## Finding the pressure that gives Al3BN4 (P3m1) the wanted density

Goal: find the pressure at which the density of Al3BN4 (P3m1) reaches 3.397 g/cm³, within 0.005 g/cm³. Calculations with LDA in VASP 6.6.1 answer this. Possible settings: 0, 2, 4 and 6 GPa only.

The first run, at 4 GPa, gives 3.388 g/cm³.

Current result too low, and pressure raises the density, so the search moves to 6 GPa. Result: 3.415 g/cm³.

No available setting gives 3.397 g/cm³ within the tolerance. Between the neighbours 4 GPa and 6 GPa it would be reached at about 4.7 GPa, judging by a straight line through their results. Closest run: 4 GPa, 3.388 g/cm³.